### Looking for a crystal with a chosen longitudinal speed of sound among crystals of space group R-3m that contain nitrogen

I tried to identify which of 12 crystals of space group R-3m that contain nitrogen has a longitudinal speed of sound matching 8.4 km/s within 0.2 km/s. For this I ran PBEsol calculations in the unnamed code, one candidate at a time.

The table below lists the mean nearest-neighbour distance of each candidate, taken from earlier calculations.

```
candidate    mean nearest-neighbour distance (Å)
InCd2N                                     2.516
Sc2AlInN4                                  2.188
Al4GaN5                                    2.034
Y4InN5                                     2.401
YSc2Ga2N5                                  2.207
Ca3LiMgB3N6                                1.718
Mg2Ni3N                                    2.305
ScInN2                                     2.261
Ti3AlN4                                    2.060
Zr3NbC2N2                                  2.265
ScHfN2                                     2.235
Sc4AlN5                                    2.186
```

I chose the next candidate based on earlier results for crystals of space group R-3m that contain nitrogen, where a larger mean nearest-neighbour distance usually comes with a lower longitudinal speed of sound. The search started with ScHfN2, whose longitudinal speed of sound turned out to be 7.3 km/s. Because the result was too low, I looked for a smaller mean nearest-neighbour distance and chose Ti3AlN4 at 2.060 Å. I got 10.3 km/s. From a linear estimate based on the last two results, the target should lie near a mean nearest-neighbour distance of 2.171 Å. The closest remaining candidate was Sc4AlN5, at 2.186 Å, which gave 10.0 km/s. To bring the result down, I went to YSc2Ga2N5, which has a larger mean nearest-neighbour distance (2.207 Å). Its result was 7.5 km/s. This was too low, so I chose a crystal with a smaller mean nearest-neighbour distance next: Sc2AlInN4, whose mean nearest-neighbour distance is 2.188 Å. It gave 8.3 km/s. I took this crystal as the answer, having made five runs.